The question here is at which biaxial strain in the (001) plane the minimum optical phonon frequency of CsMgF3 (cubic perovskite) reaches 148.5 cm⁻¹, within 0.5 cm⁻¹, and we answer it with PBEsol calculations in VASP 6.6.1. Runs are only possible at the following settings: 0, +0.8, +1.6 and +2.4 %.

Starting from 0 %, the result is 151.6 cm⁻¹.

The first run used the setting at the very end of the range, and its result came out too high. That leaves only the settings on one side of it, so the next run used +0.8 %, which gave 148.5 cm⁻¹.

The result is within the tolerance, which completes the search after two runs.